We want to find the biaxial strain in its plane at which MoSe2 (single layer) has a minimum direct gap of 1.18 eV, allowing 0.03 eV either way. Each run is a calculation with PBE in ABINIT. Runs are available at -3, -1.5, 0, +1.5 and +3 % and at no other settings.

To begin, we try 0 %. The result is 1.44 eV.

Since the value is too high and one run gives no direction, we probe at +3 %. This gives 1.18 eV.

We are now close enough to the target of 1.18 eV, and the search is complete after two runs.